### Which of the crystals that contain niobium has the wanted longitudinal speed of sound?

We have 9 crystals that contain niobium. We look for one with a longitudinal speed of sound of 6.4 km/s, within 0.1 km/s. Each candidate is calculated separately with PET-OMAD-S, using UPET. Start with what is known. Earlier calculations give the following volumes per atom for the candidates.

```
candidate   structure  volume per atom (Å³)
NbMo3            P2/m                 15.80
Nb2WMo2          R-3m                 16.22
Hf2TiNb2N5       I4mm                 10.69
TaNb2VC4        I-4m2                 10.51
Nb6GaSb         P-4m2                 17.43
Ta3NbC4          C2/m                 10.96
NbP2             C2/m                 15.64
TaNb           P4/nmm                 17.60
HfNb2Mo3N6      P-6m2                 10.24
```

Among crystals that contain niobium, a larger volume per atom mostly goes with a lower longitudinal speed of sound. This is known from earlier results, and it guides our choice. For Ta3NbC4, the first candidate, we get 6.2 km/s. The value is below the target. The next candidate should have a smaller volume per atom. We take TaNb2VC4, whose volume per atom is 10.51 Å³. The result is 7.3 km/s. A straight line through the last two results puts the target at a volume per atom of about 10.88 Å³. Of the crystals left, Hf2TiNb2N5 comes nearest, with 10.69 Å³. It gives 6.8 km/s. The results so far and the search rule place the wanted volume per atom between 10.69 Å³ and 10.96 Å³. None of the untried candidates has a volume per atom in that range. The closest result was that of Ta3NbC4, at 6.2 km/s. The search ends here after three runs.